### Picking one of the films that contain boron by its work function

Here is the question. Which of these 16 films that contain boron has a work function of 5.36 eV, within 0.07 eV? We calculate the work function one candidate at a time, with PBEsol in GPAW.

The table below lists the mean nearest-neighbour distance for each candidate. These values come from earlier calculations.

| candidate | crystal structure | film | mean nearest-neighbour distance (Å) |
|---|---|---|---|
| FeNiB2(010) | P2_1/m | 4.5 Å | 1.926 |
| Al3Cd2B10(11-20) | – | 8 Å, Cd at the surface | 1.916 |
| GaBSbAs(11-20) | R3m | 5.8 Å | 2.197 |
| FeCoB(010) | Ima2 | 5.0 Å | 1.992 |
| Mn2Al3B10(11-20) | – | 8 Å, Mn at the surface | 1.894 |
| MoB4(110) | Immm | 5.1 Å | 1.805 |
| YB12(001) | Fm-3m | 3.7 Å | 1.738 |
| LuNi2B2C(100) | I4/mmm | 5.1 Å | 1.815 |
| SrB6(110) | Pm-3m | 8.9 Å | 1.867 |
| TiB(010) | Pnma | 4.6 Å | 2.012 |
| Mn2GaB(010) | Pmn2_1 | 6.5 Å | 2.095 |
| FeB2(100) | Pnma | 11.9 Å | 1.809 |
| MoB2(11-20) | P6/mmm | 10.6 Å | 1.939 |
| TaB(001) | Cmcm | 7.9 Å | 2.069 |
| ScB12(001) | Fm-3m | 7.4 Å | 1.731 |
| Fe3Ni5Pd2B10(010) | – | 7 Å, Pd at the surface | 1.917 |

We can lean on earlier results for films that contain boron. In those, the work function is mostly smaller where the mean nearest-neighbour distance is larger. So we pick candidates with that in mind. First up is Fe3Ni5Pd2B10(010), which gives 4.94 eV. That is too low. So we want a crystal whose mean nearest-neighbour distance is smaller. We take LuNi2B2C(100), with a mean nearest-neighbour distance of 1.815 Å. It gives 4.34 eV. The rule of thumb fails for LuNi2B2C(100). Its result is further from the target. The mean nearest-neighbour distance is only part of the picture. We fell short. So we pick YB12(001), which has a smaller mean nearest-neighbour distance of 1.738 Å. The result is 5.88 eV. The result is too high, so the next mean nearest-neighbour distance should be larger. FeB2(100) has 1.809 Å. It gives 5.34 eV. This is close enough to 5.36 eV. So this crystal is the one we wanted.